## Screening films with (001) faces for a target ionisation energy

Which of 12 films with (001) faces has an ionisation energy of 8.8 eV, within 0.1 eV? The ionisation energy is calculated with WC in SIESTA, one candidate at a time.

The table lists the mean nearest-neighbour distance of every candidate, taken from earlier calculations.

| candidate | crystal structure | film | mean nearest-neighbour distance (Å) |
|---|---|---|---|
| GeSnO4(001) | – | 8 Å, O at the surface | 1.90 |
| PbTe(001) | rock salt | 9.7 Å | 3.16 |
| Sr2PbSe3(001) | – | 9 Å, Sr at the surface | 3.04 |
| SnO2(001) | rutile | 4.8 Å | 2.00 |
| WPbO4(001) | I4_1/a | 8.9 Å | 1.92 |
| Ba2SnO4(001) | I4/mmm | 13.4 Å | 2.26 |
| Ta3N5(001) | Cmcm | 10.2 Å | 1.95 |
| CO2(001) | P4_12_12 | 4.2 Å | 1.31 |
| CrO2(001) | P4_2/mnm | 5.8 Å | 1.76 |
| Ba2PbSe3(001) | – | 9 Å, Ba at the surface | 3.09 |
| MgO(001) | – | 10 Å, Mg at the surface | 2.11 |
| PbS(001) | rock salt | 12.0 Å | 2.78 |

The choice is guided by earlier results for films with (001) faces: where the mean nearest-neighbour distance is larger, the ionisation energy is mostly lower.

1. CrO2(001) is run first and yields 6.1 eV.
2. Below the target. A smaller mean nearest-neighbour distance is tried with CO2(001) (1.31 Å), which gives 8.8 eV.

This crystal is the one looked for, found after two runs.